Which of 10 crystals of three elements has a mean nearest-neighbour distance of 2.166 Å, within 0.040 Å? This is answered by calculating the mean nearest-neighbour distance of one candidate at a time, with SevenNet-l3i5 in SevenNet.

Below, the candidates are listed with their mean atomic mass, which did not need to be calculated for the search.

| candidate | mean atomic mass (u) |
|---|---|
| Si3CO8 (Fmm2) | 18.7 |
| InNiSb2 (P-4m2) | 104.3 |
| Ca2In2O5 (C2/c) | 43.3 |
| CoRu3Si8 (Pm-3m) | 48.9 |
| AlSb3As4 (Pmm2) | 86.5 |
| In3Sb2As (C222_1) | 110.5 |
| TaW2N3 (P-3m1) | 98.4 |
| Si2GeC3 (P3m1) | 27.5 |
| ScTaGe4 (F222) | 86.1 |
| Ga3In2P5 (C2) | 59.4 |

Within crystals of three elements, previous results show a link between the two properties: a higher mean atomic mass mostly means a larger mean nearest-neighbour distance. The next candidate is chosen with this in mind.

1. The first candidate is Si3CO8, and its mean nearest-neighbour distance comes out as 1.511 Å.
2. Too low, so the next choice is Ga3In2P5, whose mean atomic mass is higher (59.4 u). The result is 2.425 Å.
3. Drawing a straight line through the last two points gives a mean atomic mass of roughly 47.9 u for the target, and the nearest remaining candidate, CoRu3Si8 (48.9 u), yields 2.342 Å.
4. By a linear estimate from the last two results, the target corresponds to a mean atomic mass near 26.6 u. The closest remaining candidate is Si2GeC3 (27.5 u), which yields 1.800 Å.
5. A linear estimate from the last two results places the target near a mean atomic mass of 42.0 u. The closest remaining candidate is Ca2In2O5, at 43.3 u. It gives 2.171 Å.

At 2.171 Å, the value for Ca2In2O5 is close enough to 2.166 Å, and the search stops after five runs.